Data for crystals that contain arsenic: locating a given effective electron mass

The aim is to find which of 14 crystals that contain arsenic has an effective electron mass of 0.294 mₑ, to within 0.010 mₑ. The effective electron mass is calculated with PBE+D3(BJ) in CP2K, one candidate at a time. The geometries were taken from an earlier relaxation with PBEsol.

Values of the minimum direct gap for all candidates, obtained in earlier calculations, are collected in the table below.

| candidate | structure | minimum direct gap (eV) |
|---|---|---|
| Ga5As4P | R3m | 0.6 |
| Zn2As2O7 | C2/m | 2.3 |
| Li5AsO | F-43m | 0.4 |
| Ca2As2O7 | C2/m | 3.5 |
| AlGa5As2P4 | Cm | 1.4 |
| Ga5As3P2 | R3m | 0.9 |
| Cd2As2O7 | C2/m | 2.0 |
| Al4Ga2As5P | P3m1 | 1.1 |
| AlIn4AsP4 | Imm2 | 0.8 |
| Al2GaSb2As | Imm2 | 0.6 |
| InAsO4 | P3_121 | 2.5 |
| AlGa4AsP4 | Imm2 | 1.5 |
| AlGa2As2P | I-4m2 | 1.3 |
| Al4InAs3P2 | R3m | 1.2 |

Among crystals that contain arsenic, a larger minimum direct gap has mostly gone with a larger effective electron mass in earlier results, and the choice of candidates is guided by this.

1. For Ga5As4P, the first candidate, the effective electron mass comes out at 0.043 mₑ.
2. The result is below the target, which points to a crystal with a larger minimum direct gap. Cd2As2O7, whose minimum direct gap is 2.0 eV, gives 0.272 mₑ.
3. A straight line through the last two results puts the target at a minimum direct gap of about 2.1 eV. Of the candidates left, Zn2As2O7 comes closest (2.3 eV), and it gives 0.293 mₑ.

This crystal matches the target within the tolerance and is the one sought.